We require the strain along [001] under uniaxial stress that brings the volume per atom of Ca2TiSiO6 (Fm-3m) to 10.60 Å³ (tolerance 0.01 Å³). Runs were made with VASP at the PBE level. Only the settings -1.2, 0, +1.2 and +2.4 % are available for calculation.

Starting at 0 %, the value obtained is 10.48 Å³. The value so far is too low. Since stretching a crystal usually gives it more volume, the next setting is +1.2 %, on the side this indicates. It gives 10.54 Å³. On a linear estimate the target lies at roughly +2.4 %, so the next run was at +2.4 %. It gives 10.60 Å³. This is within tolerance of the target, so the search ends after three runs.

All calculations referred to above are set out below in the order performed.

\begin{tabular}{lr}
\hline
strain (\%) & volume per atom (Å³) \\
\hline
0 & 10.48 \\
1.2 & 10.54 \\
2.4 & 10.60 \\
\hline
\end{tabular}